## On the strain along [1-100] under uniaxial stress required for a given volume per atom of Ca3AsPO8 (R3m)

This problem asks for the strain along [1-100] under uniaxial stress that brings the volume per atom of Ca3AsPO8 (R3m) to 12.036 Å³, within 0.020 Å³. Each run is a PBEsol calculation in Quantum ESPRESSO. Calculations can be carried out only at the following settings: -2.4, -1.2, 0, +1.2 and +2.4 %.

The search begins at +2.4 %, where the result is 12.157 Å³. It is known that stretching a crystal usually gives it more volume. As the value so far is too high, the next setting lies on the side this indicates, and the run at 0 % gives 11.986 Å³. Drawing a straight line through the last two points puts the target near +0.7 %. The next run is therefore made at +1.2 %, the nearest available setting, and gives 12.064 Å³. Since 0 % and +1.2 % are adjacent settings whose results enclose the target of 12.036 Å³, and neither lies within the tolerance, no suitable setting exists. The best available is +1.2 %, giving 12.064 Å³. A linear estimate between the two results puts the target at about +0.8 %.